# Matching a given surface energy among films with (0001) faces

This section searches 11 films with (0001) faces for one whose surface energy is 0.415 J/m², within 0.100 J/m². Each candidate is calculated separately with LDA in SIESTA.

Earlier calculations give the following values of mean nearest-neighbour distance for the candidates.

| candidate | crystal structure | film | mean nearest-neighbour distance (Å) |
|---|---|---|---|
| Si3N4(0001) | P6_3/m | 4.4 Å | 1.666 |
| Ni3Sn(0001) | P6_3/mmc | 6.3 Å | 2.496 |
| In3Ni2(0001) | P-3m1 | 5.3 Å | 2.627 |
| Rh(0001) | hcp | 15.2 Å | 2.631 |
| Ag3Au2(0001) | R-3m | 11.8 Å | 2.847 |
| Li5In4(0001) | P-3m1 | 8.8 Å | 2.822 |
| GeO2(0001) | P3_121 | 7.5 Å | 1.768 |
| RhRu2(0001) | CdI2 type | 13.2 Å | 2.610 |
| Sb(0001) | R-3m | 11.0 Å | 2.918 |
| Na3P(0001) | P6_3/mmc | 4.4 Å | 2.815 |
| Cu(0001) | hcp | 16.6 Å | 2.479 |

Among films with (0001) faces, earlier calculations indicate that those with a larger mean nearest-neighbour distance generally have a lower surface energy, and the selection was made on this basis.

The first calculation, for RhRu2(0001), yields a surface energy of 3.549 J/m². Since the result is too high, Sb(0001) is chosen next for its larger mean nearest-neighbour distance of 2.918 Å. Its calculated value is 0.376 J/m². Its value lies within the tolerance, and it is thus the crystal sought.